**Picking one of the films with (110) faces by its surface energy**

Here the question was which of 14 films with (110) faces reaches a surface energy of 2.49 J/m², to within 0.09 J/m². The candidates were done one after another with PBEsol in VASP.

The table below lists the mean nearest-neighbour distance for each candidate, as known from earlier calculations.

```
candidate     crystal structure    film  mean nearest-neighbour distance (Å)
NbAlCo2(110)             P4/mmm   7.8 Å                               2.4748
TaCo2Mo(110)               Pmmm   8.6 Å                               2.5051
SiO2(110)                 I-42d   7.1 Å                               1.5851
AlSb(110)                  Cmcm   8.4 Å                               2.7400
Hf4NbC5(110)             I4/mmm   4.6 Å                               2.1958
AlN(110)            zinc blende   9.3 Å                               1.8469
TaNbC2(110)              P4/mmm   6.7 Å                               2.1539
WSi2(110)                I4/mmm   4.5 Å                               2.5327
Ti2ZnAg(110)             P4/mmm   8.0 Å                               2.7138
AuSn3(110)               P4/mmm   4.2 Å                               2.7950
ZnSnAs2(110)              I-42d  10.3 Å                               2.4845
Pb4Se3S(110)             P4/mmm   9.1 Å                               2.9272
ZnSnSb2(110)              I-42d   8.9 Å                               2.6694
WMo(110)              CsCl type  11.1 Å                               2.6626
```

The choice is guided by earlier results for films with (110) faces: in those, a larger mean nearest-neighbour distance mostly came with a lower surface energy. Starting with AlSb(110), the calculated surface energy is 0.49 J/m². This is less than the target, which points toward a smaller mean nearest-neighbour distance. AlN(110), with 1.8469 Å, gives 2.44 J/m². That is close enough to 2.49 J/m², so the search stops with this crystal.